# Finding the strain along [0001] under uniaxial stress that gives SiO2 (P3_221) a chosen minimum direct gap

For SiO2 (P3_221), the task is to find the strain along [0001] under uniaxial stress at which the minimum direct gap equals 7.894 eV to within 0.005 eV. The runs below are HSE06@PBE calculations done in GPAW 26.7.0. Before these calculations, the structures had been relaxed with another method, PBEsol. Keep in mind that the settings are fixed in advance. Only -1.2, 0, +1.2 and +2.4 % can be used.

A first calculation at 0 % yields 7.971 eV. The value is above the target. With only one run, the direction is not yet known, so we try +2.4 % next, which gives 7.897 eV. Since this is close enough to 7.894 eV, the search is complete.